Among 11 crystals that contain hafnium, one with a mean nearest-neighbour distance of 2.104 Å, within 0.040 Å, was searched for by calculating candidates one by one with PBE in VASP 6.6.1.

Each candidate's mean atomic mass, known in advance, appears in the table below.

| candidate | structure | mean atomic mass (u) |
|---|---|---|
| Hf2Nb | P-3m1 | 150.0 |
| ZrHfSi3 | Cc | 70.8 |
| HfRh3 | Cu3Au type | 121.8 |
| HfTi2Pb3O9 | P-3m1 | 69.3 |
| ZrHfTaN3 | P3m1 | 82.1 |
| HfSi4GeN8 | I-4 | 34.0 |
| ZrHf2TiSe8 | C222 | 94.0 |
| HfSiO4 | F-43m | 45.1 |
| HfSi2O6 | C2 | 36.7 |
| Hf2Ti2NbN5 | R3m | 61.6 |
| HfTiFe2H2 | Amm2 | 56.7 |

In earlier results for crystals that contain hafnium, those with a higher mean atomic mass were mostly found to have a larger mean nearest-neighbour distance, and the candidates were selected accordingly.

The first candidate, ZrHf2TiSe8, gives a mean nearest-neighbour distance of 2.604 Å. Being too high, the value calls for a lower mean atomic mass. For HfTiFe2H2, with 56.7 u, the result is 1.871 Å. Following the linear estimate of about 68.6 u for the mean atomic mass, the next candidate was HfTi2Pb3O9 (69.3 u), which yields 2.112 Å. Accordingly, this is the crystal being sought, found after three runs.